# Finding the biaxial strain in the (0001) plane that gives ZnBeTeSe (P3m1) a chosen in-plane stress

At what biaxial strain in the (0001) plane does the in-plane stress of ZnBeTeSe (P3m1) reach -1.669 GPa, within 0.200 GPa? Calculations with PET-MAD-S 1.6 in UPET answer this. Runs are possible only at -1.5, -0.75, +0.75 and +1.5 %.

At +1.5 %, the result is 1.885 GPa. The value so far is too high. Since more stretching needs more tensile stress, the next setting is -0.75 %. It gives -1.003 GPa. A linear estimate from the last two points gives about -1.27 %. We run the closest available setting, -1.5 %, and get -2.076 GPa. Result of the search: no setting fits. -1.669 GPa sits between the values for the neighbours -1.5 % and -0.75 %, and both are too far off. The nearer is -1.5 %, at -2.076 GPa. Joining the two results by a straight line gives about -1.22 %.

The table lists all runs in the order they were made.

```
strain (%)	in-plane stress (GPa)
1.5	1.885
-0.75	-1.003
-1.5	-2.076
```